Tuning the minimum direct gap of LaAlO3 (cubic perovskite) through the strain along [001] under uniaxial stress

We seek the strain along [001] under uniaxial stress at which LaAlO3 (cubic perovskite) attains a minimum direct gap of 4.661 eV, within 0.020 eV, using G0W0@PBE calculations in VASP 6.6.1. Structural relaxation had been carried out in advance with PBE. Calculations are, however, available only at 0, +1, +2 and +3 %, so the answer must be drawn from these settings alone.

We begin at 0 %, which gives 4.928 eV. At the extreme setting tried first, the value came out too high. This leaves only the settings on one side of it, and of these +2 % is the next to be tried, yielding 4.707 eV. The direction was correct and the distance insufficient. A run at +3 %, further along, gives 4.598 eV. No setting meets the requirement. The target of 4.661 eV lies between the results for +2 % and +3 %, which are neighbouring settings, but neither result is within the tolerance. The closer of the two is +2 %, with 4.707 eV. Linear interpolation between them reaches the target at about +2.4 %.